## Solution: choosing the biaxial strain in the (001) plane that gives ScAl2InN4 (P2/m) its wanted volume per atom

Using PET-OMat-S in UPET, runs at several settings of biaxial strain in the (001) plane are made until the volume per atom of ScAl2InN4 (P2/m) lies within 0.03 Å³ of 10.64 Å³. Only the following settings are available: -2, -1, 0, +1 and +2 %.

A first calculation at 0 % yields 10.32 Å³. Here the value is too low. It is known that stretching a crystal usually gives it more volume, so +2 % is chosen next. The run gives 10.66 Å³. Since this lies within the tolerance of the target value, no further runs are needed.